At which strain along [010] under uniaxial stress does the transverse strain of YSc2Al2InN6 (C2) reach −0.21 %, within 0.04 %? We answer this with calculations using PBE in VASP. The runs are limited to -1.6, -0.8, +0.8 and +1.6 %.

We start at −1.6 %. The result is 0.41 %. Our value is too high. It is known that a crystal that is stretched in one direction usually shrinks across it. This points to +0.8 % as the next setting. With +0.8 %, the value is −0.19 %. This value is close enough to the target. No further runs are needed.